**Determination of the biaxial strain in the (110) plane that yields a prescribed band gap in Cs3TaO8 (I-42m)**

At which biaxial strain in the (110) plane does the band gap of Cs3TaO8 (I-42m) come to 3.828 eV, within 0.008 eV? This is determined below with r2SCAN in GPAW. The settings considered here are restricted to -1.5, 0, +1.5 and +3 %.

The first run, at +3 %, yields 3.700 eV. The first calculation used the setting at one end of the range and gave a value below the target. The search was accordingly restricted to the remaining side, where 0 % yielded 3.824 eV. The target is thus reached within the tolerance, and the search was completed after two runs.